**Crystals that contain magnesium: locating a crystal with a prescribed band gap**

To identify a crystal with a band gap of 1.21 eV (tolerance 0.09 eV) among 12 crystals that contain magnesium, PBEsol calculations were run in FLEUR MaX-R8.1 for one candidate at a time. The geometries used here were taken from earlier relaxations with PBE. The table below lists the mean atomic mass, known in advance for each candidate.

| candidate | structure | mean atomic mass (u) |
|---|---|---|
| MgPbS2 | R3m | 73.91 |
| SrMg2N2 | P-3m1 | 32.85 |
| MgCr4FeO8 | Imm2 | 29.72 |
| Mg10GeBi | C2 | 43.72 |
| MgNiO2 | R-3m | 28.75 |
| MgTaO3 | cubic perovskite | 50.65 |
| MgZnO2 | R3m | 30.42 |
| Mg3CdF8 | Pm-3m | 28.11 |
| Mg2Cu4SiSn | P-6m2 | 56.20 |
| MgHgAsBr | P3m1 | 94.93 |
| MgO2 | R-3m | 18.77 |
| CaMgH4 | P2_1/m | 11.40 |

For crystals that contain magnesium, previous results indicated that a higher mean atomic mass was mostly accompanied by a smaller band gap. This trend was used to choose the next candidate. The search began with MgHgAsBr, which gave 0.00 eV. Since the value fell short of the target, the next candidate had a lower mean atomic mass. This was MgPbS2 (73.91 u), which gave 1.26 eV. This value agreed with the target of 1.21 eV within the tolerance, and the crystal was taken as the one sought.